## Matching a wanted density in Ge (diamond) by changing the share of Ge replaced by Si

I search for the share of Ge replaced by Si that gives Ge (diamond) a density of 4.9 g/cm³, within 0.1 g/cm³. The runs use PBEsol in GPAW. Keep in mind that the setup allows 0, 12.5, 62.5, 75 and 100 % and nothing else.

My first run is at 0 %. It gives 5.2 g/cm³.
The first run was made at an extreme of the available settings, and the value obtained was too high. Only the settings on one side therefore remain, and 62.5 % is taken next. It gives 3.5 g/cm³.
Drawing a straight line through the last two results, I expect the target near 11 %. I run the nearest available setting, 12.5 %, and get 4.9 g/cm³.
This meets the target 4.9 g/cm³ within the tolerance, so no further runs are needed.